Which of 9 crystals that contain gallium has a band gap of 2.89 eV, within 0.08 eV? I calculated the band gap with HSE06@PBE in GPAW, one candidate at a time. I had relaxed the crystal structures with PBE+D3(BJ) before these calculations. For all candidates, the mean atomic mass was known beforehand. It is listed here.

```
candidate      structure  mean atomic mass (u)
GaInS2                Pm                  62.2
GaIn5Se5S           P3m1                  89.2
GaS                P-6m2                  50.9
AlGa2InSe4          P3m1                  74.6
GaIn3Se3S             Pm                  85.4
AlGaCl6               C2                  38.7
GaIn2Se3              Cm                  89.4
GaN          zinc blende                  41.9
Ga6In2Se5S3         P3m1                  71.2
```

For crystals that contain gallium, earlier results indicate that a higher mean atomic mass mostly goes with a smaller value of band gap, and I chose the candidates with this in mind.

My first calculation was for GaIn5Se5S. The result is 0.83 eV. That is too low, so I turned next to a crystal with a lower mean atomic mass: GaInS2, whose mean atomic mass is 62.2 u. It gives 1.80 eV. The result lies below the target, so the next candidate was GaN, with a lower mean atomic mass of 41.9 u. Its result is 2.91 eV. I therefore take this crystal as the answer to the search, after three runs in total.